### Exercise: setting the mean nearest-neighbour distance of VS2 (single layer) by changing the biaxial strain in its plane

We want to know at which biaxial strain in its plane the mean nearest-neighbour distance of VS2 (single layer) comes to 2.3162 Å, allowing 0.0020 Å either way. PBEsol calculations in VASP will tell us. The settings you can choose from are -2.4, -1.2, 0, +1.2 and +2.4 %, and nothing in between can be run.

We start at +1.2 % and get 2.3327 Å. At this point the result is too high, and stretching a crystal usually moves its atoms apart. The search therefore continues with 0 %, which yields 2.3247 Å.

The linear estimate from the last two runs is about -1.3 %. Of the available settings, -1.2 % is nearest. It gives 2.3173 Å. The result is within the tolerance, and the search is finished after three runs.